At which share of N replaced by P does the volume per atom of BC2N (Pmm2) reach 8.2 Å³, within 0.1 Å³? Calculations with PBEsol in the unnamed plane-wave code answer this. Calculations can be done for 0, 33.3, 66.7 and 100 % and for no other setting.

A run at 66.7 % comes first. It gives 7.4 Å³. This lies below the target. A second run at 0 % should show which way to go. It yields 5.8 Å³.

The last change made things worse. We switch to the other side and try 100 %. There the value is 8.2 Å³. This falls within the tolerance of the target value, 8.2 Å³. The search ends after three runs.